The search covers 11 crystals that contain silver. Target: a Fermi velocity of 3.09 ×10⁵ m/s, tolerance 0.30 ×10⁵ m/s. Each candidate is calculated separately with PBE in VASP 6.6.1.

Candidate mean nearest-neighbour distances from earlier calculations are tabulated below.

| candidate | structure | mean nearest-neighbour distance (Å) |
|---|---|---|
| Li2AgSn | F-43m | 2.85 |
| AgPd | P3m1 | 2.83 |
| CuAg2Sn | Heusler | 2.87 |
| AgAuBi2 | Immm | 2.91 |
| CuAgIrRu | P3m1 | 2.66 |
| CoAgO2 | P4/mmm | 2.18 |
| NiCuAgBi | F-43m | 2.83 |
| NiAgIr2 | P4mm | 2.64 |
| TaCo2Ag | P4/mmm | 2.63 |
| Ca2AgSi | Amm2 | 2.93 |
| NiAgRu2 | P4mm | 2.62 |

Among crystals that contain silver, mean nearest-neighbour distance and Fermi velocity mostly rise together in earlier results: a larger mean nearest-neighbour distance goes with a higher Fermi velocity. The search uses this.

Candidate 1: TaCo2Ag. Result: 4.10 ×10⁵ m/s. The result is above the target, so the next candidate has a smaller mean nearest-neighbour distance: NiAgRu2, at 2.62 Å. It gives 3.17 ×10⁵ m/s. This crystal meets the target of 3.09 ×10⁵ m/s within tolerance. The search ends after two runs.